Matching a target Debye temperature within a set of crystals of four elements

Among 11 crystals of four elements, the goal is a Debye temperature of 212.87 K, within 20.00 K. Candidates are calculated individually with PET-OMAD-S using UPET 0.3.1.

For each candidate, the known mean atomic mass is given in the following table.

| candidate | structure | mean atomic mass (u) |
|---|---|---|
| Zn2GeSnP4 | I-4 | 55.75 |
| YScAl2N4 | R-3m | 30.48 |
| Y2ScAlN4 | Cmmm | 38.22 |
| CrRe2MoO12 | I4/mmm | 44.52 |
| Al2InBiP2 | Cm | 73.29 |
| ScAgTeS | Pmm2 | 78.12 |
| CdAg2SnS4 | Pmn2_1 | 71.89 |
| Ga2CuAgSe4 | P1 | 78.34 |
| ZrHf2Ti2N5 | C2/m | 61.40 |
| ScAl2In3N6 | Cm | 43.95 |
| Li2Ga2SeS3 | Cm | 41.06 |

To choose the next candidate, it helps that for crystals of four elements a higher mean atomic mass has mostly gone with a lower Debye temperature in earlier results. First up is Al2InBiP2, and its Debye temperature is 276.77 K. This is too high. Going to a higher mean atomic mass leads to Ga2CuAgSe4, at 78.34 u, which gives 215.54 K. So this is the one, and the search ends after two runs.